Picking a crystal with a set formation energy from crystals that contain aluminium

This brief searches 11 crystals that contain aluminium for one whose formation energy is -1.0153 eV/atom, to within 0.0800 eV/atom. Each candidate is calculated in turn with PBE, using CP2K.

For every candidate, the mean atomic mass is known in advance and given below.

| candidate | mean atomic mass (u) |
|---|---|
| AlGaBN3 (P3m1) | 25 |
| TiAlCoW (Pmmm) | 79 |
| LaTiAl2O6 (I-42m) | 34 |
| AlCoCu2 (P2/m) | 53 |
| Sc2AlGaB2N6 (Cm) | 24 |
| Al2SbP (P-4m2) | 52 |
| Al3In3Sb2As2P2 (Cm) | 73 |
| ScAl2P3 (P-6m2) | 32 |
| TiNb3Al4Ru8 (R-3m) | 78 |
| TaNbAl10 (P312) | 45 |
| TaAlSn2O6 (P4/mmm) | 54 |

For crystals that contain aluminium, earlier results suggest that the mean atomic mass and the formation energy tend to rise together. Candidates with a higher mean atomic mass are therefore expected to have a higher formation energy. The search begins with TaNbAl10. Its formation energy is -0.1843 eV/atom. This is too high, so a crystal with a lower mean atomic mass is tried next: AlGaBN3, whose mean atomic mass is 25 u. It gives -0.7269 eV/atom. To bring the value down, the search moves to a lower mean atomic mass. With 24 u, Sc2AlGaB2N6 is chosen, and it gives -1.0023 eV/atom. This crystal is the one that was looked for, and the search ends here.